The task is to find the biaxial strain in the (0001) plane that brings the strain normal to the plane of Ti3Cu2P6TeO24 (R3) to -1.8 %, within 0.3 %. Each run is a PET-MAD-S 1.6+D3(BJ) calculation in UPET 0.3.1. Runs are available only at -3, -1.5, +1.5 and +3 %.

We begin at +3 %. The result is -3.1 %. So far the value is too low. We know that a crystal that is stretched in a plane usually gets thinner across it. The search therefore moves to +1.5 %. The result is -1.6 %.

The result is close enough to -1.8 %. The search is complete after two runs. To hit exactly -1.8 %, interpolation suggests a setting of about +1.70 %.